The aim is to find, among 12 films that contain sulfur, one with a surface energy of 0.242 J/m² to within 0.020 J/m². Each candidate is calculated in turn with PBEsol in GPAW. For each candidate, the mean nearest-neighbour distance is known from earlier calculations and is shown below.

<table>
<tr><th>candidate</th><th>crystal structure</th><th>film</th><th>mean nearest-neighbour distance (Å)</th></tr>
<tr><td>GaCuS2(110)</td><td>I-42d</td><td>11.3 Å</td><td>2.2548</td></tr>
<tr><td>BaCSNCl(010)</td><td>P2_1/m</td><td>9.2 Å</td><td>1.9525</td></tr>
<tr><td>ZnS(11-20)</td><td>wurtzite</td><td>7.6 Å</td><td>2.2624</td></tr>
<tr><td>SrAgSF(100)</td><td>P4/nmm</td><td>8.1 Å</td><td>2.4328</td></tr>
<tr><td>PbS(001)</td><td>rock salt</td><td>17.7 Å</td><td>2.7678</td></tr>
<tr><td>TaNbCS(010)</td><td>Imm2</td><td>6.3 Å</td><td>2.2186</td></tr>
<tr><td>CdHgS2(100)</td><td>Pmn2_1</td><td>8.3 Å</td><td>2.4747</td></tr>
<tr><td>MgS(001)</td><td>rock salt</td><td>7.8 Å</td><td>2.5439</td></tr>
<tr><td>Rb2S(010)</td><td>Pnma</td><td>5.0 Å</td><td>3.1235</td></tr>
<tr><td>Cd3Se2S(010)</td><td>Imm2</td><td>6.4 Å</td><td>2.5332</td></tr>
<tr><td>BiS2(001)</td><td>C2/m</td><td>22.0 Å</td><td>2.4392</td></tr>
<tr><td>MnZnS2(11-20)</td><td>P3m1</td><td>5.8 Å</td><td>2.2889</td></tr>
</table>

In earlier results for films that contain sulfur, the mean nearest-neighbour distance and the surface energy mostly moved in opposite directions, with a larger mean nearest-neighbour distance matching a lower surface energy. This informs which candidate comes next.

The calculation for SrAgSF(100), the first candidate, yields a surface energy of 0.766 J/m². Too high. The next choice is PbS(001), whose mean nearest-neighbour distance of 2.7678 Å is larger, and its result is 0.234 J/m². The result is close enough to 0.242 J/m², and this crystal completes the search.